Searching crystals that contain rhenium for a target density of states near the Fermi level

Among 10 crystals that contain rhenium, one with a density of states near the Fermi level of 0.34 states/eV per atom (tolerance 0.02 states/eV per atom) is sought. Each candidate is calculated in turn with PBEsol in the unnamed plane-wave code.

Already available for all candidates is the mean atomic mass:

```
candidate         mean atomic mass (u)
ZrReSi (P-62m)                     102
GaRe3 (Pm-3n)                      157
Pt3Re (I4/mmm)                     193
ReB2 (R-3m)                         69
TaReMoP3 (P-6)                      93
TiReSi (P-62m)                      87
CrReTe6 (P4/m)                     125
ReMoS6 (P4/m)                       59
TaNb2Re (P2/m)                     138
Zr2Cr2ReW (C2/m)                   109
```

Earlier results for crystals that contain rhenium show that those with a higher mean atomic mass mostly have a higher density of states near the Fermi level. This guides the choice.

First: CrReTe6, giving 0.86 states/eV per atom.

Too high, hence ReMoS6, with mean atomic mass 59 u, which is lower. It gives 0.36 states/eV per atom.

This is the crystal sought. The search took two runs.